The minimum direct gap of Si2N2O (Cmc2_1) as a function of pressure

Calculations with PBEsol+D3, run in GPAW, were set up to find the pressure at which the minimum direct gap of Si2N2O (Cmc2_1) reached 5.237 eV, give or take 0.060 eV. The atomic positions and cells came from an earlier relaxation with PBEsol. Only a fixed set of settings was available for the simulations: 0, 4, 8 and 16 GPa.

At 0 GPa, the starting point, the result was 4.974 eV. The first run had used the setting at one end of the range, and its value came out too low. That left only settings on one side, so the next run used 4 GPa, which gave 5.261 eV.

That settled it. The result lay within the tolerance, and two runs had been enough. Between the runs, the precise target of 5.237 eV corresponded to roughly 3.67 GPa.